Using r2SCAN in the unnamed code, the biaxial strain in the (0001) plane was adjusted from run to run to bring the density of Re (hcp) to 20.4 g/cm³, within 0.1 g/cm³. The available settings are limited to -2.4, -1.2, 0, +1.2 and +2.4 %.

At 0 %, the starting point, the result is 21.0 g/cm³.

It is known that stretching a crystal usually lowers its density. As the value at this point was too high, +2.4 % was chosen next and returned 20.4 g/cm³. With 20.4 g/cm³ at +2.4 %, the condition is satisfied and the search ends after two runs.